Our target is a density of 8.11 g/cm³, with a tolerance of 0.20 g/cm³. The candidates are 13 crystals that contain nickel. We compute their densities one by one with MS-PBEl in VASP.

We already have the mean atomic mass for each crystal. It is shown in the table.

| candidate | mean atomic mass (u) |
|---|---|
| ZrTiNi2Ge2 (P-4m2) | 66.96 |
| Al4CoNi (P4/mmm) | 37.59 |
| AlNi4 (I4/m) | 52.35 |
| AlNi (CsCl type) | 42.84 |
| Ni3Si (Cu3Au type) | 51.04 |
| In4NiPd (P4/mmm) | 104.07 |
| CoNiO2 (R-3m) | 37.41 |
| HfNi2Si2 (I4/mmm) | 70.41 |
| InNi3 (I4/mmm) | 72.72 |
| CoNiSe2 (R-3m) | 68.89 |
| Al2Ni (antifluorite) | 37.55 |
| FeNiSb (P-62m) | 78.77 |
| TaNi2Si2 (I4/mmm) | 70.90 |

Among crystals that contain nickel, a higher mean atomic mass mostly goes with a higher density. This is known from earlier results. It helps us choose the next candidate. First we take Al2Ni. Its density is 4.13 g/cm³. Too low. Next comes FeNiSb, with a higher mean atomic mass of 78.77 u. It yields 8.69 g/cm³. A linear estimate from the last two results suggests a mean atomic mass of about 73.53 u. Among those left, InNi3 is nearest, at 72.72 u. Its result is 9.59 g/cm³. The result for InNi3 moved away from the target. This goes against the rule of thumb. Clearly the mean atomic mass is not all that counts. We continue the search. We are above the target. We therefore move to a lower mean atomic mass. The candidate AlNi4 has 52.35 u and gives 7.98 g/cm³. The tolerance is met. We have found the crystal after four runs.